The volume per atom of crystals of space group P-3m1: a screening study

Here the question is which of 13 crystals of space group P-3m1 reaches a volume per atom of 10.667 Å³, give or take 0.700 Å³. The volume per atom is computed for one candidate at a time, with PBE+rVV10L in VASP 6.6.1. The table gives the known mean atomic mass of every candidate.

```
candidate  mean atomic mass (u)
Cs2PdC2                    79.3
WTeSe                     130.1
Ge2Sb2Se5                  87.1
SrZn2Sb2                   92.4
Sc2AlN3                    26.5
Sc2InN3                    41.1
MoSeS                      69.0
SnTeSe                    108.4
WSeS                       98.3
Sc2Ge2Se5                  70.0
Hf2CrN3                    75.2
SrZn2As2                   73.6
ReSeS                      99.1
```

We can use a trend from earlier results for crystals of space group P-3m1: those with a higher mean atomic mass mostly show a larger volume per atom.

We start with WTeSe, which gives 23.196 Å³. Because the last result is too high, the next choice is Cs2PdC2, a crystal with a lower mean atomic mass (79.3 u). It gives 29.293 Å³. The result for Cs2PdC2 moved away from the target, against the rule of thumb, so the mean atomic mass is not the only factor. We continue the search. Because the last result is too high, the next choice is Sc2AlN3, a crystal with a lower mean atomic mass (26.5 u). It gives 10.440 Å³. The result is within the tolerance, so this is the crystal we were looking for.